This entry searches 12 crystals that contain iron for a net spin moment per atom of 1.300 μB within 0.060 μB, calculating one candidate at a time by PW91 in GPAW. Before these calculations I relaxed the crystal structures with a different method, PBEsol.

The density of states near the Fermi level of each candidate is known from earlier calculations and is listed below.

| candidate | DOS within 0.2 eV of the Fermi level (states/eV per atom) |
|---|---|
| Fe6CoPt (P4/mmm) | 0.657 |
| MgFeGe (P-62m) | 0.711 |
| SrCaNbFeO6 (F-43m) | 0.377 |
| NbZn2Fe (P4/mmm) | 0.539 |
| Zn2CrFe (P4/mmm) | 0.722 |
| FeNi (R-3m) | 0.905 |
| MnFeNi3Pd3 (Amm2) | 0.670 |
| FePt (P4/mmm) | 0.622 |
| NbMn2FeO6 (R3) | 0.409 |
| FeCoPd2 (Heusler) | 1.506 |
| Fe4CoPd (Pm) | 0.858 |
| MnFePdSi (F-43m) | 0.424 |

The choice is guided by a trend seen earlier for crystals that contain iron. Where the density of states near the Fermi level is higher, the net spin moment per atom is mostly larger as well.

A first calculation, for SrCaNbFeO6, gives a net spin moment per atom of 0.100 μB. To bring the value up I take FeNi, whose density of states near the Fermi level of 0.905 states/eV per atom is higher. It yields 1.550 μB. A linear estimate from the last two results places the target near a density of states near the Fermi level of 0.814 states/eV per atom. The closest remaining candidate is Fe4CoPd (0.858 states/eV per atom). It gives 2.046 μB. Contrary to the rule of thumb, Fe4CoPd lands further from the target. The density of states near the Fermi level evidently does not decide everything, and the search goes on. Since the result lies above the target, I choose a candidate with a lower density of states near the Fermi level. It is NbZn2Fe (0.539 states/eV per atom), and the result is 0.597 μB. Drawing a straight line through the two latest results, I expect the target at a density of states near the Fermi level of roughly 0.694 states/eV per atom. Among those left, MgFeGe, at 0.711 states/eV per atom, is nearest, and I obtain 0.614 μB. The value falls short of the target. Next comes Zn2CrFe, with a higher density of states near the Fermi level of 0.722 states/eV per atom, and it gives 1.266 μB. This is the crystal I was looking for.